## Finding a wanted density of states near the Fermi level among crystals that contain cobalt

Using SIESTA 5.4.2 with PBE, we go through 13 crystals that contain cobalt, one at a time, to find a density of states near the Fermi level of 1.124 states/eV per atom within 0.030 states/eV per atom. The geometries used here come from an earlier relaxation with PBEsol.

The candidates and their mean atomic mass, which is known in advance, are as follows.

```
candidate,structure,mean atomic mass (u)
Mn2CoAuGe2,P-6m2,85
Fe6CoPt,P4/mmm,74
CoNiPt2,I-4m2,127
Co3NiSn2,Amm2,79
CoCu3,Cmcm,62
Mn2CoCuGe2,P-6m2,63
CoNiPt4Ru2,R-3m,138
CoCu2Ag,R-3m,73
CoPt,CsCl type,127
CaLaCo2O6,Fm-3m,39
Al2CoNi,P2/m,43
CoRu3,P-6m2,91
Co3PtSi4,Amm2,61
```

We let earlier results for crystals that contain cobalt guide the choice. In those, the ones with a higher mean atomic mass mostly have a higher density of states near the Fermi level.

The first candidate is Mn2CoCuGe2, with a density of states near the Fermi level of 0.673 states/eV per atom. Too low. We move to CoRu3, whose mean atomic mass is higher at 91 u, and get 0.887 states/eV per atom. The value falls short, so we look for a higher mean atomic mass. CoNiPt2 has 127 u and gives 1.145 states/eV per atom. That lies close enough to 1.124 states/eV per atom, so this is the crystal the search was meant to find.